Among 14 crystals of space group P4/mmm, I searched for the one whose formation energy is −0.67 eV/atom, with a tolerance of 0.10 eV/atom. I calculated the formation energy for each candidate in turn using PBEsol in GPAW 26.7.0. The candidates and their known mean atomic mass are given in the following table.

| candidate | mean atomic mass (u) |
|---|---|
| Ti2ZnPt | 89.05 |
| NiIr | 125.46 |
| CaMg2SbN | 44.89 |
| Sr2FeCoO6 | 38.60 |
| TaMo7 | 106.57 |
| AgMo | 101.91 |
| TaSnPb2O6 | 81.01 |
| Ba2LaAg3O6 | 69.43 |
| FeNi6Pt | 75.39 |
| Fe6PtGe | 75.35 |
| Sr2TiFeO6 | 37.49 |
| HfPbSO2 | 89.95 |
| CsLaTi2O6 | 46.35 |
| Mn3Zn4W | 76.27 |

I chose the next candidate based on earlier results for crystals of space group P4/mmm, where a higher mean atomic mass usually comes with a higher formation energy.

The search started with Mn3Zn4W, whose formation energy turned out to be 0.23 eV/atom.

This was too high, so I chose a crystal with a lower mean atomic mass next: CsLaTi2O6, whose mean atomic mass is 46.35 u. It gave −3.01 eV/atom.

A straight line through the last two results puts the target at a mean atomic mass of about 67.96 u. Of the candidates left, Ba2LaAg3O6 (69.43 u) comes nearest, and it gave −1.65 eV/atom.

The value was too low. I therefore picked FeNi6Pt, with a higher mean atomic mass of 75.39 u, and got −0.06 eV/atom.

Using the last two results for a linear estimate, I expected the target at a mean atomic mass of about 73.10 u. Among the remaining crystals, Fe6PtGe with 75.35 u was the nearest, and its result was −0.08 eV/atom.

In the end, the search gave no crystal in the range I needed. My results and the search rule placed the wanted mean atomic mass between 69.43 u and 75.35 u, and none of the candidates still open to me has a value there. The nearest result I obtained belongs to Fe6PtGe, with −0.08 eV/atom.